Which of 11 crystals that contain lithium has a transverse speed of sound of 3.7 km/s, within 0.1 km/s? We calculate the transverse speed of sound with PET-OMat-S in UPET 0.3.1, one candidate at a time. The mean nearest-neighbour distance of each candidate is known from earlier calculations and is listed in the table below.

```json
[
  {"candidate": "BaLiTiH6", "structure": "F-43m", "mean nearest-neighbour distance (Å)": 2.02},
  {"candidate": "Li6CS", "structure": "P-6m2", "mean nearest-neighbour distance (Å)": 2.16},
  {"candidate": "LiYTe2", "structure": "R-3m", "mean nearest-neighbour distance (Å)": 3.06},
  {"candidate": "Li2AlPt", "structure": "F-43m", "mean nearest-neighbour distance (Å)": 2.62},
  {"candidate": "Li6VPO8", "structure": "Pm", "mean nearest-neighbour distance (Å)": 1.77},
  {"candidate": "NaLiMgMn3O8", "structure": "R3m", "mean nearest-neighbour distance (Å)": 1.95},
  {"candidate": "Li4WO4", "structure": "I4/m", "mean nearest-neighbour distance (Å)": 1.93},
  {"candidate": "LiAlS2", "structure": "P3m1", "mean nearest-neighbour distance (Å)": 2.24},
  {"candidate": "Li2TaPO6", "structure": "R-3", "mean nearest-neighbour distance (Å)": 1.80},
  {"candidate": "Li4NiPdAs4", "structure": "C2/m", "mean nearest-neighbour distance (Å)": 2.55},
  {"candidate": "LiPSe2", "structure": "C2/m", "mean nearest-neighbour distance (Å)": 2.40}
]
```

Earlier results for crystals that contain lithium show that those with a larger mean nearest-neighbour distance mostly have a lower transverse speed of sound, and we use this to guide the choice.

1. Starting with BaLiTiH6, we obtain 2.5 km/s.
2. Because the last result is too low, the next choice is Li6VPO8, a crystal with a smaller mean nearest-neighbour distance (1.77 Å). It gives 4.0 km/s.
3. We next take Li2TaPO6, whose mean nearest-neighbour distance of 1.80 Å is closest to the linear estimate of 1.82 Å from the last two results. It gives 4.6 km/s.
4. This goes against the rule: Li2TaPO6 is further from the target, not closer. The mean nearest-neighbour distance evidently does not decide everything, and the search goes on. Because the last result is too high, the next choice is NaLiMgMn3O8, a crystal with a larger mean nearest-neighbour distance (1.95 Å). It gives 3.7 km/s.

With this result inside the tolerance, the search stops here, after four runs.